Among 11 films with (010) faces, I search for a net spin moment per atom of 0.56 μB within 0.09 μB, using PBEsol in Quantum ESPRESSO 7.5 for one candidate after another. The density of states near the Fermi level of each candidate is known from earlier calculations and is listed below.

\begin{tabular}{lrrr}
\hline
candidate & crystal structure & film & DOS within 0.2 eV of the Fermi level (states/eV per atom) \\
\hline
Ti2VSi2Ge(010) & – & 9 Å, V at the surface & 0.777 \\
VMo2Si5Ge(010) & Cm & 9.0 Å & 0.629 \\
NiCuRu(010) & Imm2 & 7.2 Å & 1.315 \\
CoNiB(010) & Ima2 & 4.9 Å & 1.056 \\
FeCo(010) & Cmmm & 11.9 Å & 0.920 \\
CoNiPt(010) & Imm2 & 5.4 Å & 1.377 \\
MnFeCo2(010) & – & 8 Å, Mn at the surface & 0.955 \\
MnW(010) & Cmmm & 6.4 Å & 1.141 \\
Zr2VN3(010) & Immm & 8.9 Å & 0.545 \\
Fe3B10P2(010) & – & 8 Å, P at the surface & 0.388 \\
CrCo2Pd3O6(010) & C2/m & 12.8 Å & 0.461 \\
\hline
\end{tabular}

For films with (010) faces, a higher density of states near the Fermi level has mostly gone with a larger net spin moment per atom in earlier results, and this guided my choice. Zr2VN3(010) comes first, and its net spin moment per atom is 0.00 μB. The last result falls short, so I turn to Ti2VSi2Ge(010), whose density of states near the Fermi level of 0.777 states/eV per atom is higher. This gives 0.24 μB. A linear estimate from the last two results points to a density of states near the Fermi level near 1.086 states/eV per atom. The closest remaining candidate is CoNiB(010), at 1.056 states/eV per atom, which gives 0.26 μB. Since the value is below the target, I choose MnW(010), whose density of states near the Fermi level is higher at 1.141 states/eV per atom. Its result is 0.55 μB. This crystal meets the target of 0.56 μB, which ends the search.